### Finding the pressure that gives Ti (hcp) the wanted mean nearest-neighbour distance

At which pressure does the mean nearest-neighbour distance of Ti (hcp) reach 2.7622 Å, within 0.0060 Å? I ran LDA calculations in SIESTA 5.4.2 to find out. The runs are limited to the following settings: 0, 5, 10 and 15 GPa.

Starting point 0 GPa, result 2.8119 Å. The value so far is too high. Since pressure usually brings the atoms closer together, the next run goes to 5 GPa, which gives 2.7797 Å.

Drawing a straight line through the last two results puts the target near 7.7 GPa. I ran the nearest setting, 10 GPa, and got 2.7516 Å. This search ends without a match. The target, 2.7622 Å, falls between the results for the neighbouring settings 5 GPa and 10 GPa, and neither is close enough. 10 GPa comes nearest, with 2.7516 Å. A linear estimate puts the target at roughly 8.1 GPa.

Here are all the runs described above, in the order they were made.

| pressure (GPa) | mean nearest-neighbour distance (Å) |
|---|---|
| 0 | 2.8119 |
| 5 | 2.7797 |
| 10 | 2.7516 |